The search described below seeks the biaxial strain in the (0001) plane at which Mg6ZnO7 (R-3m) has a density of 4.246 g/cm³, within 0.010 g/cm³, with every run done with PET-MAD-S 1.6+D3(BJ) in UPET 0.3.1. Runs are available at -1.2, 0, +1.2 and +2.4 % and at no other settings, which means the setting in question can only be one of these.

Starting at +2.4 %, the calculation gives 4.003 g/cm³. It is known that stretching a crystal usually lowers its density. With the current value too low, this pointed the search toward 0 %, and the run there gave 4.159 g/cm³. From a straight line through the last two runs, the target should be reached at about -1.3 %. The next run is therefore made at -1.2 %, the nearest setting available, and gives 4.240 g/cm³. This lies within the tolerance, so the search ends here after three runs.